The task: find the pressure at which Zn5SeS4 (R3m) has a minimum direct gap of 1.821 eV, give or take 0.020 eV. Calculations with PBEsol, run in VASP, will answer it. In this tutorial, the only settings we can run are 0, 3, 6 and 12 GPa.

As a first run, we take 0 GPa. This gives 1.557 eV. The first run already used a setting at the end of the range, and its value came out too low. That leaves only the settings on one side of it, so the next run uses 3 GPa. It gives 1.698 eV.

A straight line through the last two runs reaches the target at about 5.6 GPa. The nearest available setting is 6 GPa, which gives 1.823 eV. Since this lies within the tolerance, no further runs are needed.

Below, each run from the steps above appears once, in the same order as in the text.

| pressure (GPa) | minimum direct gap (eV) |
|---|---|
| 0 | 1.557 |
| 3 | 1.698 |
| 6 | 1.823 |